For KBrO3 (R3m), the biaxial strain in the (0001) plane is varied until the minimum direct gap is within 0.010 eV of 4.213 eV. All runs use r2SCAN in VASP. The permitted settings are 0, +1.2, +2.4 and +3.6 %. No other values can be requested.

Run 1: 0 %, result 4.062 eV. The search started at an end of the setting range. That run gave a value below the target, so the remaining candidates all lie on one side of it. +1.2 % is next and gives 4.117 eV. A linear estimate based on the last two runs gives +3.3 %. The closest available setting is +3.6 %. It yields 4.250 eV. A straight line through the last two runs reaches the target at about +2.9 %. The nearest available setting is +2.4 %, which gives 4.179 eV. No setting reaches the target. +2.4 % and +3.6 % are neighbouring settings whose results bracket 4.213 eV, but neither lies within the tolerance. The closest is +2.4 %, with 4.179 eV. Linear interpolation between the two results reaches 4.213 eV at about +3.0 %.